The transverse strain of NbW3Se4S4 (Pm) as a function of strain along [010] under uniaxial stress: locating the target

The question for NbW3Se4S4 (Pm) is at which strain along [010] under uniaxial stress its transverse strain reaches 0.19 %, within 0.03 %. We are answering it with PBE+D3(BJ) calculations in VASP. We can carry out the calculations at -1.5, -0.75, +0.75 and +1.5 %, and at no other settings.

First up is the run at +1.5 %, which gives -0.26 %.

So far the result is too low. Since a crystal that is stretched in one direction usually shrinks across it, we moved to -0.75 % next, and that gave 0.12 %.

Drawing a straight line through the last two results puts the target near -1.16 %. We ran the closest available setting, -1.5 %, and got 0.25 %.

Settings -1.5 % and -0.75 % are neighbours, and the target of 0.19 % lies between their results, but neither result is within the tolerance. The closest is -1.5 %, with 0.25 %. A straight line between the two results reaches 0.19 % at about -1.15 %.